Finding the biaxial strain in its plane at which HfTeSe (single layer) has the desired minimum direct gap

At what biaxial strain in its plane does the minimum direct gap of HfTeSe (single layer) reach 1.066 eV, within 0.020 eV? This is determined by calculations with r2SCAN in VASP. The runs are restricted to the settings 0, +1.5, +3 and +6 %. Intermediate values cannot be computed.

At 0 %, the first calculation yields 1.019 eV. The first value, obtained at the extreme setting, falls short of the target. Only one side is left open, and the next run, with +1.5 %, gives 1.095 eV. Neither 0 % nor +1.5 % gives a result within the tolerance, although the target of 1.066 eV lies between them and no setting exists between the two. Of these, +1.5 % is closer, with 1.095 eV. By a straight line between the two results, the target would be reached at about +0.9 %.